We ask at which biaxial strain in the (001) plane the density of ZrPtSi (half-Heusler) reaches 9.165 g/cm³, within 0.006 g/cm³, and answer this with calculations using PBE in SIESTA. Runs are available at -1.5, -1, -0.5 and 0 % and at no other settings.

The first run, at 0 %, gives 9.052 g/cm³.
The current result is too low, and stretching a crystal usually lowers its density. The next run therefore uses −0.5 % and yields 9.089 g/cm³.
The linear estimate from the last two runs points to about −1.53 %. We run the nearest available setting, −1.5 %, and obtain 9.168 g/cm³.
This meets the target of 9.165 g/cm³ within the tolerance, so no further runs are needed.

The following table collects each run in turn, from first to last.

| strain (%) | density (g/cm³) |
|---|---|
| 0 | 9.052 |
| −0.5 | 9.089 |
| −1.5 | 9.168 |